My aim was to find a crystal among 12 crystals with the rock-salt structure with an elastic constant C44 of 50.43 GPa, allowing a deviation of 5.00 GPa. Each candidate was calculated separately with WC in SIESTA. The following table shows the mean nearest-neighbour distance of the candidates, as known from earlier calculations.

```json
[
  {"candidate": "MgO", "mean nearest-neighbour distance (Å)": 2.12},
  {"candidate": "LiH", "mean nearest-neighbour distance (Å)": 2.00},
  {"candidate": "PbS", "mean nearest-neighbour distance (Å)": 2.97},
  {"candidate": "RbH", "mean nearest-neighbour distance (Å)": 2.97},
  {"candidate": "PbTe", "mean nearest-neighbour distance (Å)": 3.23},
  {"candidate": "CdO", "mean nearest-neighbour distance (Å)": 2.35},
  {"candidate": "CdTe", "mean nearest-neighbour distance (Å)": 2.99},
  {"candidate": "LaS", "mean nearest-neighbour distance (Å)": 2.92},
  {"candidate": "CdSe", "mean nearest-neighbour distance (Å)": 2.81},
  {"candidate": "NbN", "mean nearest-neighbour distance (Å)": 2.20},
  {"candidate": "TiN", "mean nearest-neighbour distance (Å)": 2.11},
  {"candidate": "CdS", "mean nearest-neighbour distance (Å)": 2.70}
]
```

Since earlier results for crystals with the rock-salt structure show that a larger mean nearest-neighbour distance mostly means a lower elastic constant C44, I used the mean nearest-neighbour distance to decide where to look next.

I started with CdS, which gave 29.18 GPa. Since the result was below the target, I moved to a smaller mean nearest-neighbour distance and tried CdO (2.35 Å), which gave 51.00 GPa. So this is the crystal I was searching for, and I stopped at this point.